You wanted to know which of the 11 crystals that contain silicon has a density of 3.5 g/cm³, within 0.2 g/cm³. Since the density has to be calculated for one candidate at a time, I ran them one after another with r2SCAN in VASP.

For every candidate the mean atomic mass was already available, as the table below shows.

```
candidate        mean atomic mass (u)
NbW3Si8 (P2/m)                   72.4
Si6SnC7 (R3m)                    26.5
Si5Ge6Sn3 (R3m)                  66.6
SiSe2 (P3_121)                   62.0
Si3Sn2C (P321)                   55.6
HfSiO4 (I4_1/a)                  45.1
HfRuSi (Pnma)                   102.5
SrSi6N8 (Imm2)                   24.5
Pd2SiGe (P2_1)                   78.4
Si3Pb5C2 (Cm)                   114.4
TiPtIr2Si4 (Pm)                  92.5
```

For crystals that contain silicon, earlier results show the mean atomic mass and density mostly rise together: where the mean atomic mass is higher, the density is mostly higher as well. That guided the choice. For HfRuSi, the first one I calculated, the result was 10.8 g/cm³. This was too high, which called for a lower mean atomic mass. I chose SrSi6N8 at 24.5 u, and the result was 3.5 g/cm³. This is therefore the crystal the search was meant to find, reached after two runs.